There are 11 candidates, all sheets that contain zirconium. The goal is a minimum direct gap of 2.182 eV, with a tolerance of 0.060 eV. Calculations use optB88-vdW in CP2K 2026.2, one crystal at a time.

Earlier calculations give the mean nearest-neighbour distance of each candidate:

```
candidate	form	mean nearest-neighbour distance (Å)
ZrHf2S6	2 layers	2.552
ZrO2	single layer	2.129
ZrS2	turned 180°, S over S	2.577
ZrSnS4	single layer	2.579
ZrSe2	single layer	2.712
Zr2HfTiSe8	single layer	2.644
ZrIN	single layer	2.474
ZrNCl	single layer	2.352
Zr2PtSnS8	2 layers	2.480
ZrHfSe2S2	single layer	2.597
ZrHfS4	3 layers	2.555
```

For sheets that contain zirconium, mean nearest-neighbour distance and minimum direct gap tend to move in opposite directions. Earlier results show a larger mean nearest-neighbour distance mostly paired with a smaller minimum direct gap. This steers the choice.

First up: ZrHf2S6, with a calculated minimum direct gap of 1.645 eV.

The value lies below the target. A candidate with a smaller mean nearest-neighbour distance is needed. ZrIN, at 2.474 Å, gives 1.861 eV.

Fitting a straight line to the last two points gives a mean nearest-neighbour distance of about 2.358 Å. ZrNCl, at 2.352 Å, is the nearest match left. It yields 2.152 eV.

This is the crystal sought. The search ends after three runs.